# The density of ZrGeO4 (Pmn2_1) as a function of biaxial strain in the (100) plane

At which biaxial strain in the (100) plane does the density of ZrGeO4 (Pmn2_1) reach 5.61 g/cm³, within 0.02 g/cm³? We answered this with calculations using PET-OMAD-S in UPET. Calculations are available only at -1.5, 0, +1.5 and +3 %, so the answer is limited to these settings.

A first calculation at 0 % yields 5.71 g/cm³. Given that stretching a crystal usually lowers its density, a value that is too high points toward +3 %, and the run there gave 5.49 g/cm³.

A linear estimate from the last two runs points to about +1.4 %. We used +1.5 %, as near to this as possible, and found 5.60 g/cm³. This lies within the tolerance around the target of 5.61 g/cm³, so the search ends after three runs.